Using LDA in SIESTA, we look for the pressure that brings the lattice parameter a of W2MoO9 (P4/mmm) to 3.7668 Å, allowing a tolerance of 0.0020 Å. It should be kept in mind that the calculations were restricted to 0, 2, 4 and 8 GPa.

We begin at 0 GPa, where the calculation yields 3.7762 Å.

The current value is too high, and the physics offers a clear guide here: pressure usually shortens the lattice parameters. Following this, the search turns to 4 GPa, where the value is 3.7580 Å.

Fitting a straight line to the last two results gives an estimate of about 2.1 GPa. The nearest available choice is 2 GPa, where the calculation returns 3.7670 Å.

With the result now inside the tolerance, the search ends. It required three runs in all.